**A target density among crystals of space group Pm**

The search asks which of 14 crystals of space group Pm has a density of 6.9 g/cm³, within 0.3 g/cm³. The density is calculated with SevenNet-l3i5 in SevenNet, one candidate at a time.

The following table lists the candidates together with their mean atomic masses, which were available beforehand.

| candidate | mean atomic mass (u) |
|---|---|
| Ni2PtIrSi4 | 77.13 |
| Al2RhRu | 64.49 |
| TiNi2IrSi4 | 58.73 |
| TaNbIr4Mo2Si4 | 112.25 |
| CeHf3Si4 | 98.49 |
| Mn3FeCo4P4 | 48.36 |
| Fe3NiAs4 | 65.74 |
| Ge11Sn5 | 87.03 |
| Mn2FeCoB4 | 33.49 |
| Al3InAsN3 | 39.09 |
| PtIr2RuSi4 | 99.12 |
| CoPtIr2Si4 | 93.85 |
| Pd3PtGe4 | 100.61 |
| Zr3TiS2O6 | 40.14 |

Among crystals of space group Pm, earlier results indicate that a higher mean atomic mass mostly goes with a higher density, so the search was steered by the mean atomic mass of each candidate.

The search starts with CoPtIr2Si4, whose density comes out at 11.0 g/cm³. Being above the target, this calls for a lower mean atomic mass. The next candidate is therefore Mn3FeCo4P4, whose mean atomic mass of 48.36 u leads to 7.2 g/cm³. That result matches the target of 6.9 g/cm³, so this crystal is the one that was sought.